### Search over biaxial strain in the (010) plane for a chosen volume per atom of SiGeN2O (P2_1)

Calculations with MACE-MPA-0 in MACE were used to find at which biaxial strain in the (010) plane the volume per atom of SiGeN2O (P2_1) came to 12.962 Å³, within 0.030 Å³. The runs were restricted to the following settings: -1.5, -0.75, 0, +0.75 and +1.5 %.

The first run, at 0 %, gave 13.230 Å³. It was known that stretching a crystal usually gives it more volume. As the value was too high, -1.5 % was chosen next, and it gave 12.891 Å³. The target lay between the results at -1.5 % and 0 %, so -0.75 %, between the two, was tried next. It gave 13.062 Å³. The search ended without a matching setting. Between -1.5 % and -0.75 %, which were adjacent, the results bracketed 12.962 Å³ without either lying within the tolerance. The nearest value, 12.891 Å³, belonged to -1.5 %. A straight line through both results crossed 12.962 Å³ near -1.19 %.